# Choosing from crystals that contain tantalum on the basis of band gap

Which of 12 crystals that contain tantalum has a band gap of 3.958 eV, within 0.200 eV? The band gap is calculated for one candidate at a time with PBE in ABINIT 10.8.3. Before these calculations, the structures were relaxed with LDA.

The candidates and their known mean atomic masses are listed here.

```
candidate          mean atomic mass (u)
Ta2Si2Ge3C (Cmm2)                 81.00
KLi4TaO5 (P-1)                    29.80
Ta2O5 (C2/m)                      63.13
TaAlSi2O8 (I-4m2)                 32.67
TaNO (P2_1/c)                     70.32
TaSbO5 (Pm)                       54.67
TiTaSi2 (Cmmm)                    71.25
Ta3Mo (P4/mmm)                   159.70
HfTiTaN3 (P3m1)                   74.89
Ta2O5 (Cmmm)                      63.13
ZrTiTa2Si4 (Pmm2)                 76.67
K2Li8TaNbO10 (P1)                 25.80
```

Within crystals that contain tantalum, earlier work shows that a smaller band gap is mostly found together with a higher mean atomic mass, and candidates are chosen accordingly.

1. Starting with Ta3Mo, one obtains 0.000 eV.
2. The result falls short of the target. The next candidate is therefore Ta2Si2Ge3C, whose mean atomic mass is lower at 81.00 u, and it yields 0.000 eV.
3. With the result below the target, K2Li8TaNbO10 follows, having a mean atomic mass of 25.80 u, which is lower. Its result is 4.241 eV.
4. Drawing a straight line through the two latest results gives a mean atomic mass of roughly 29.48 u. KLi4TaO5, with 29.80 u, is nearest among those remaining and returns 4.914 eV.
5. Contrary to the rule of thumb, KLi4TaO5 lies further from the target, which shows that the mean atomic mass is not all that counts. With the result above the target, TaSbO5 follows, having a mean atomic mass of 54.67 u, which is higher. Its result is 1.570 eV.
6. A straight line through the last two results puts the target at a mean atomic mass of about 36.91 u. Of the candidates left, TaAlSi2O8 comes nearest (32.67 u), and it gives 4.064 eV.

This crystal meets the target within the tolerance and is the one sought, found after six runs.